## Search among crystals of four elements for a target Debye temperature

The Debye temperature was to come to 449.02 K, within 20.00 K, for one of 12 crystals of four elements. The candidates were calculated singly with PET-MAD-S 1.6 in UPET 0.3.1. The candidates, with their mean atomic mass as already known:

```json
[
  {"candidate": "Cs2AgAsCl6 (Fm-3m)", "mean atomic mass (u)": 66.13},
  {"candidate": "Y4AlGa3N8 (P-4)", "mean atomic mass (u)": 43.99},
  {"candidate": "Ga2InAu3C3 (P-62m)", "mean atomic mass (u)": 97.91},
  {"candidate": "Ca3Ag3As2P (P-62m)", "mean atomic mass (u)": 69.41},
  {"candidate": "MgCdHg2S4 (Pmm2)", "mean atomic mass (u)": 83.27},
  {"candidate": "YSc3InN5 (Cm)", "mean atomic mass (u)": 40.86},
  {"candidate": "GaInSbAs (Pmm2)", "mean atomic mass (u)": 95.31},
  {"candidate": "AgPdSnSb (P3m1)", "mean atomic mass (u)": 113.69},
  {"candidate": "CsKMg2F6 (Fm-3m)", "mean atomic mass (u)": 33.46},
  {"candidate": "AlGaIn3P5 (Cm)", "mean atomic mass (u)": 59.60},
  {"candidate": "GaInTl2Se4 (I-42m)", "mean atomic mass (u)": 113.65},
  {"candidate": "ZrHfNb2N4 (P-6m2)", "mean atomic mass (u)": 63.94}
]
```

Among crystals of four elements, earlier results had shown that the Debye temperature was mostly lower where the mean atomic mass was higher. The candidates were picked with this in mind.

The calculation for Ca3Ag3As2P, taken first, gave 321.93 K.

Too low, so the search moved to a lower mean atomic mass, choosing AlGaIn3P5 at 59.60 u. It gave 342.36 K.

Since the value fell short of the target, Y4AlGa3N8, with its lower mean atomic mass of 43.99 u, was taken next, giving 455.80 K.

Its result matched 449.02 K within the tolerance, which made it the crystal looked for.